**Control of in-plane stress in Hf2Se3S (P3m1) by biaxial strain in the (0001) plane**

We seek the biaxial strain in the (0001) plane for which the calculated in-plane stress of Hf2Se3S (P3m1) equals −3.419 GPa within 0.300 GPa. All runs use rev-vdW-DF2 in CP2K. Runs can be carried out at -2, -1, +1 and +2 %, and at no other setting.

Starting at +1 %, the calculation gives 1.446 GPa. The value so far is too high. Since more stretching needs more tensile stress, the next setting is −1 %, which gives −1.538 GPa.

A straight line through the last two runs reaches the target at about −2.3 %. The nearest available setting is −2 %, which gives −3.212 GPa. Since this value is within the tolerance, no further run is needed. In total, the search took three runs.